The question to be answered is which of 14 films with (100) faces has a net spin moment per atom of 0.319 μB, within 0.050 μB. The net spin moment per atom is calculated for one candidate at a time with PBEsol in VASP 6.6.1. The density of states near the Fermi level of each candidate is known from earlier calculations and is listed in the table below.

| candidate | crystal structure | film | DOS within 0.2 eV of the Fermi level (states/eV per atom) |
|---|---|---|---|
| TaVO4(100) | Cmmm | 13.1 Å | 0.416 |
| Cr2SbAs(100) | Pmn2_1 | 7.3 Å | 0.730 |
| Ni4Pd(100) | C2/m | 3.6 Å | 2.044 |
| NbVO4(100) | I-4m2 | 5.8 Å | 0.321 |
| TaVN(100) | P4/nmm | 6.1 Å | 0.808 |
| CaMnZn2(100) | P4/nmm | 6.1 Å | 0.977 |
| VAl3(100) | I4/mmm | 7.5 Å | 0.672 |
| CaVO3(100) | – | 8 Å, O at the surface | 0.291 |
| FeCo(100) | Cmmm | 6.9 Å | 1.055 |
| RbZrFeAs2(100) | I-4m2 | 6.3 Å | 0.654 |
| Co2Sb(100) | P4/nmm | 5.6 Å | 1.265 |
| VO2(100) | – | 11 Å, O at the surface | 0.473 |
| CaMn2Ge2(100) | I4/mmm | 7.9 Å | 0.592 |
| TiVO4(100) | P-42_1m | 4.6 Å | 0.378 |

Earlier results for films with (100) faces show that those with a higher density of states near the Fermi level mostly have a larger net spin moment per atom. This is used to guide the choice of the next candidate.

Co2Sb(100) is calculated first. The result is 0.780 μB. A value above the target calls for a crystal with a lower density of states near the Fermi level. The choice falls on CaMnZn2(100) (0.977 states/eV per atom), which yields 0.639 μB. A straight-line estimate gives a density of states near the Fermi level of approximately 0.323 states/eV per atom for the target. Of the candidates left, NbVO4(100) lies nearest, at 0.321 states/eV per atom, and a value of 0.238 μB is found. From a linear estimate based on the last two results, the target should be met at a density of states near the Fermi level near 0.454 states/eV per atom. The closest candidate left is VO2(100), with 0.473 states/eV per atom, for which 0.332 μB is obtained. The crystal sought has thus been found, after four runs.